The question is at which strain along [110] under uniaxial stress the volume per atom of CaTiO3 (I4/mcm) reaches 11.23 Å³, within 0.01 Å³. I answered it with r2SCAN calculations in the unnamed plane-wave code. Only -1.5, -0.75, 0, +0.75 and +1.5 % are available as settings for the runs.

I started at +1.5 %, which gives 11.28 Å³.

So far the value is too high. The next setting follows from the fact that stretching a crystal usually gives it more volume, which points to 0 %. Its result is 11.18 Å³.

A linear estimate from the last two points puts the target near +0.75 %. The closest setting that can be run is +0.75 %, and it gives 11.23 Å³.

The value is acceptably close to 11.23 Å³, so no further runs are needed.